Selection among crystals of space group Cmmm by band gap

Among 13 crystals of space group Cmmm, one with a band gap of 2.50 eV, within 0.20 eV, is sought. Calculations use r2SCAN in Quantum ESPRESSO 7.5, one candidate per run. Before these calculations, all structures had been relaxed with PBE.

Each candidate's mean atomic mass is available in advance, as listed:

```json
[
  {"candidate": "TiSi3O8", "mean atomic mass (u)": 22},
  {"candidate": "Ni3Pd", "mean atomic mass (u)": 71},
  {"candidate": "V2S5", "mean atomic mass (u)": 37},
  {"candidate": "MgZnCl4", "mean atomic mass (u)": 39},
  {"candidate": "TiSi", "mean atomic mass (u)": 38},
  {"candidate": "ZnCdH4", "mean atomic mass (u)": 30},
  {"candidate": "TiRe", "mean atomic mass (u)": 117},
  {"candidate": "HfTiS4", "mean atomic mass (u)": 59},
  {"candidate": "Hf3TiO8", "mean atomic mass (u)": 59},
  {"candidate": "ZrSi", "mean atomic mass (u)": 60},
  {"candidate": "NbW", "mean atomic mass (u)": 138},
  {"candidate": "NbAlO4", "mean atomic mass (u)": 31},
  {"candidate": "Ca3MgF8", "mean atomic mass (u)": 25}
]
```

Guide for crystals of space group Cmmm: a higher mean atomic mass mostly means a smaller band gap, according to earlier results.

1. The search starts with ZnCdH4, which gives 0.86 eV.
2. The last value is too low. Moving to a lower mean atomic mass, the next candidate is TiSi3O8, with 22 u. It gives 2.61 eV.

This crystal meets the target of 2.50 eV within tolerance. The search ends after two runs.